This search looks for the share of Nb replaced by Mo at which the lattice parameter c of Ta2Nb2C3 (R3m) hits 10.25 Å to within 0.01 Å, using PET-OMat-S as implemented in UPET. Runs are possible only at 0, 25, 50, 75 and 100 %.

At 100 % the result is 10.14 Å.

The first run sat at one end of the available range and came out too low, so only settings on one side remain. The next run uses 50 % and gives 10.25 Å. That is close enough to 10.25 Å to count, so the search ends after two runs.